Which pressure gives Nb5C2N3 (R-3m) a volume per atom of 10.70 Å³ within 0.01 Å³? Calculations with PBEsol in SIESTA 5.4.2 answer this. Only 0, 2, 4 and 8 GPa can be used as settings for the runs.

Starting from 0 GPa gives 10.82 Å³.

The value so far is too high. Since pressure lowers the volume per atom, the next run uses 4 GPa, which gives 10.70 Å³. With the result this close to 10.70 Å³, within the tolerance, no further runs are needed. The search took two runs.